Screening crystals of space group Imm2 that contain platinum by volume per atom

The target is a volume per atom of 17.987 Å³, within 0.400 Å³, among 11 crystals of space group Imm2 that contain platinum. Each candidate's volume per atom is calculated in turn with SevenNet-0 in SevenNet. The candidates and their known mean atomic masses are as follows.

| candidate | mean atomic mass (u) |
|---|---|
| PtW3Si5 | 99 |
| VNiPt | 102 |
| PtRu3 | 125 |
| NiPtMo | 117 |
| FeCoPt | 103 |
| Pt3Ru | 172 |
| TiAu3Pt5 | 179 |
| La2GaPt2As | 135 |
| ScAu7Pt | 180 |
| ZrAu7Pt | 185 |
| SrCaCdPt2 | 126 |

Earlier results for crystals of space group Imm2 that contain platinum point to a rule that holds for most of them: a higher mean atomic mass goes with a larger volume per atom. The candidates were picked on that basis.

PtRu3 comes first. The calculation gives 14.425 Å³. The result is below the target, so I took Pt3Ru, with a higher mean atomic mass of 172 u. It gives 15.311 Å³. Since the value is too low, the next choice is ScAu7Pt, whose mean atomic mass is higher at 180 u. The result is 17.911 Å³. That meets the target of 17.987 Å³, and the search stops after three runs.